Among 8 crystals that contain magnesium, the task is to identify a crystal whose Young's modulus equals 49.90 GPa within 4.00 GPa. Each candidate in turn is calculated with SevenNet-0 in SevenNet.

Earlier calculations provide the mean nearest-neighbour distance of each candidate, and the table below summarises them.

| candidate | structure | mean nearest-neighbour distance (Å) |
|---|---|---|
| MgZnCdO3 | Cm | 2.033 |
| Li4MgZnSiGeO8 | Pm | 1.815 |
| MgHg5Se3S3 | P3m1 | 2.608 |
| MgSe | zinc blende | 2.597 |
| MgZn2CdO4 | P1 | 2.011 |
| MgAl2O4 | spinel | 1.941 |
| BaYbMg4Bi4 | C2/m | 3.044 |
| Mg2Ni3B | R-3m | 2.340 |

Among crystals that contain magnesium, earlier results show that those with a larger mean nearest-neighbour distance mostly have a lower Young's modulus. This trend guided the choice of candidates. The first calculation is made for MgAl2O4 and gives 225.64 GPa. Since the result lies above the target, the next candidate should have a larger mean nearest-neighbour distance. This is BaYbMg4Bi4, with 3.044 Å, and its calculation gives 29.37 GPa. As this is below the target, the next candidate is MgHg5Se3S3, whose mean nearest-neighbour distance of 2.608 Å is smaller. Its calculation yields 31.76 GPa. This is too low, so a crystal with a smaller mean nearest-neighbour distance is tried next: MgSe, whose mean nearest-neighbour distance is 2.597 Å. It gives 52.45 GPa. This value meets the target within the tolerance, so this crystal is the one being looked for.